At which strain along [001] under uniaxial stress does the volume per atom of CaNi2P2 (I4/mmm) reach 14.031 Å³, within 0.010 Å³? Calculations with PBEsol in Quantum ESPRESSO answer this. Calculations can be done at 0, +1.2, +2.4 and +3.6 % and at no other setting.

A first calculation at 0 % yields 13.813 Å³.

It is known that stretching a crystal usually gives it more volume. With the current value too low, the search continues at +1.2 %, which yields 13.883 Å³.

By a linear estimate from the last two runs, the target lies at about +3.7 %. The next run is at +3.6 %, the nearest available setting, and gives 14.035 Å³.

This is within the tolerance, and the search ends.